# Strain along [110] under uniaxial stress as a control parameter for the effective hole mass of SrSn2PbO6 (I-42m)

For SrSn2PbO6 (I-42m), the strain along [110] under uniaxial stress is sought at which the effective hole mass comes to 1.47 mₑ, with a tolerance of 0.01 mₑ. Each run is a PBE calculation in VASP 6.6.1. Calculations are available only at -1.5, -1, -0.5 and 0 %.

Beginning at -1.5 %, the calculation returns 1.37 mₑ. A value that is too low at the extreme setting of the range leaves only one direction open. The search continued with -1 % and obtained 1.42 mₑ. A linear estimate from the last two runs places the target near -0.50 %. The closest setting that can be used is -0.5 %, and it yields 1.47 mₑ. This meets the target 1.47 mₑ within the tolerance, and no further run is needed.